## Searching among crystals of space group C2/m for a given volume per atom

Using PBEsol in VASP, we calculate the volume per atom of 9 crystals of space group C2/m one at a time until one reaches 32.924 Å³, within 0.400 Å³. The following list gives the known mean atomic mass for all candidates.

```
candidate	mean atomic mass (u)
Mg5ZnS6	31.6
CuAu3Sn4	141.2
CrWB8	32.2
TaVSi4	57.4
SnPb4Te5	158.6
NbV3O8	31.1
LaTaSn2O6	65.3
Ni4WMo	85.8
CoCu3	62.4
```

For crystals of space group C2/m, earlier results indicate that the mean atomic mass and the volume per atom mostly rise together, with a higher mean atomic mass going with a larger volume per atom. We let this guide the search. The search starts with CuAu3Sn4, for which the result is 21.444 Å³. The value is too low. A higher mean atomic mass should help, so we take SnPb4Te5, whose mean atomic mass is 158.6 u, and obtain 32.970 Å³. We have therefore found the crystal in question and can stop here.